## Screening crystals that contain cadmium for a given minimum direct gap

Search over 15 crystals that contain cadmium for a minimum direct gap of 1.88 eV, to within 0.06 eV. Calculations: PBE in CP2K, one crystal at a time. Geometries: taken from a prior relaxation with r2SCAN. The mean atomic mass of each candidate is already known:

| candidate | structure | mean atomic mass (u) |
|---|---|---|
| Cd3Te2S | Cm | 104.1 |
| Zn2Cd4Se3S3 | P3m1 | 76.1 |
| CdS | P6_3mc | 72.2 |
| Zn2CdSn3Se3S3 | P31m | 77.7 |
| CdSnO3 | R-3 | 55.8 |
| CdZnS2 | P3m1 | 60.5 |
| MgCdHg3S5 | Imm2 | 89.9 |
| Mg2Cd4Se3S3 | P3m1 | 69.3 |
| Cd4CCl4 | I4/mmm | 67.1 |
| MgHfCdGeO6 | R3 | 48.4 |
| ZnCdSe2 | P3m1 | 83.9 |
| MgCdWGeO6 | R3 | 48.9 |
| Mg3Zn2Cd3Te8 | Pm | 97.6 |
| MgCdSn2O6 | R3 | 47.0 |
| Ca3Zn2CdSe3S3 | P31m | 58.0 |

Earlier results for crystals that contain cadmium show that those with a higher mean atomic mass mostly have a smaller minimum direct gap. Used this to choose the next candidate. The first crystal calculated is Ca3Zn2CdSe3S3, giving 1.55 eV. That is below the target. Moved to a lower mean atomic mass with MgCdWGeO6, at 48.9 u. Result: 1.90 eV. This is the crystal sought (target 1.88 eV). Search stopped after two runs.